The aim is to find the pressure at which BaZrCuO4 (I4mm) has a density of 6.678 g/cm³ within 0.020 g/cm³, using PBEsol calculations in VASP. Runs are available only at 0, 2, 4 and 8 GPa.

The search starts at 0 GPa, where the value is 6.353 g/cm³. The last result is too low. Given that pressure raises the density, the search continues with 2 GPa. The result there is 6.440 g/cm³. A linear estimate from the last two runs puts the target near 7.5 GPa. The closest setting available is 8 GPa, and it yields 6.677 g/cm³. This meets the target of 6.678 g/cm³ within the allowed deviation. No further runs are needed.